### Finding the biaxial strain in the (0001) plane that gives a target volume per atom for Sc2AlInO6 (R3)

Calculations with LDA in VASP were used to find the biaxial strain in the (0001) plane at which the volume per atom of Sc2AlInO6 (R3) is 10.834 Å³, within 0.009 Å³. The setting can only take the values 0, +0.5, +1 and +1.5 %.

The initial calculation at 0 % gives 10.714 Å³. The last value is too low, and stretching a crystal usually gives it more volume. The next setting is therefore +1 %, with a result of 10.830 Å³. That is close enough to 10.834 Å³ to be within the tolerance, so no further runs are needed.